Adjustment of strain along [110] under uniaxial stress to obtain a given minimum direct gap in Ba2ScNbO6 (P4/mmm)

The aim is to find the strain along [110] under uniaxial stress for which Ba2ScNbO6 (P4/mmm) has a minimum direct gap of 1.89 eV, to within 0.01 eV. Calculations with HSE06, carried out in VASP 6.6.1, serve this purpose. The calculations rest on crystal structures obtained beforehand by relaxation with r2SCAN. Results can be obtained at 0, +1, +2 and +3 %, and at no other settings.

At +3 %, the first run produces a value of 1.74 eV.

A result below the target at the outermost setting leaves only one direction open for the search. The calculation proceeds to +1 %, which gives 1.84 eV.

According to a linear estimate from the last two runs, the target lies at about 0.0 %. The calculation is carried out at 0 %, the nearest available setting, and produces 1.89 eV.

With this result the target of 1.89 eV is met within the tolerance, and the search is complete.